### Finding the biaxial strain in the (001) plane that gives BeAg2SnSe4 (I-42m) the wanted minimum direct gap

To find the biaxial strain in the (001) plane that brings the minimum direct gap of BeAg2SnSe4 (I-42m) to 0.764 eV, within a tolerance of 0.005 eV, a sequence of HSE06 calculations was run with VASP. The structures had been optimised beforehand with r2SCAN, a different method from that of the present calculations. It should be kept in mind that the available settings are limited to -1, 0, +1 and +2 %.

The first run, at 0 %, gives 0.733 eV. This value is too low, and since a single run cannot show which direction to take, a second run is made at +1 %, giving 0.700 eV. Drawing a straight line through the last two points suggests roughly -0.9 %, so the run is made at the nearest setting, -1 %, which yields 0.762 eV. This value is within the tolerance of the target, so no further runs were needed, and the search was complete after three runs.